Finding the strain along [0001] under uniaxial stress that gives BN (wurtzite) a chosen maximum zone-centre phonon frequency without LO shift

This section finds the strain along [0001] under uniaxial stress at which BN (wurtzite) has a maximum zone-centre phonon frequency without LO shift of 1117.1 cm⁻¹, within 0.6 cm⁻¹. The runs use PBE+D3(BJ) in VASP. Values can be obtained at 0, +0.5, +1 and +1.5 %, but not in between.

A first run is made at 0 %. The result is 1121.0 cm⁻¹.

Too high a result at the end of the range leaves only one direction open. The first run gave such a result. The next run therefore uses +1 %. It yields 1113.7 cm⁻¹.

By a linear estimate from the last two runs, the target lies at about +0.53 %. The next run is at +0.5 %, the closest setting. It gives 1117.3 cm⁻¹.

This is within the tolerance. The search ends here.